### Effect of uniaxial strain along z on the pressure of ScAl3 (Cu3Au type)

The uniaxial strain along z is varied until the calculated pressure of ScAl3 (Cu3Au type) comes within 0.1 GPa of 1.1 GPa. All runs use LDA in the unnamed plane-wave code. The admissible settings for a run are limited to -3, -2.4, -1.8, -1.2 and -0.6 %.

At -1.8 %, the first run yields 1.8 GPa. At this stage the result was too high. It is known that stretching a crystal lowers the pressure in it. Accordingly, the search moved to -0.6 %, where the calculated value was 0.6 GPa.

The straight line through the two most recent points crosses the target at about -1.10 %. A run at -1.2 %, the nearest available setting, gives 1.2 GPa. As this is within the tolerance of the target value, no further runs were made. The search required three runs.